Using the unnamed code at the PBE0 level, we search for the strain along [001] under uniaxial stress at which the band gap of In2TeS (Fmmm) equals 0.993 eV within 0.009 eV. The crystal structures were relaxed beforehand with r2SCAN. Calculations could be carried out only at -1.6, -0.8, 0, +0.8 and +1.6 %.

The search starts at +0.8 % and returns 0.948 eV. Because the value is too low and one run alone does not reveal which way to proceed, a second calculation at 0 % is carried out. It returns 0.904 eV. A straight line through the last two runs reaches the target at approximately +1.62 %. The nearest available setting, +1.6 %, gives 0.995 eV. The result agrees with the target of 0.993 eV within the tolerance, which concludes the search.